This memo records a search for the biaxial strain in the (0001) plane at which Zn3SeS2 (P3m1) reaches a density of 4.83 g/cm³, give or take 0.01 g/cm³. All runs use PBEsol in VASP 6.6.1. The settings open to me are -4.5, -3, -1.5 and 0 %. Nothing in between can be run.

The first run, at 0 %, gives 4.63 g/cm³. Status: the value is too low. From physics, stretching a crystal usually lowers its density. I therefore ran -1.5 % next, which returned 4.73 g/cm³. A straight line through the last two runs reaches the target at about -3.0 %. The nearest available setting is -3 %, which gives 4.83 g/cm³. This is close enough to the target of 4.83 g/cm³, and the search ends after three runs.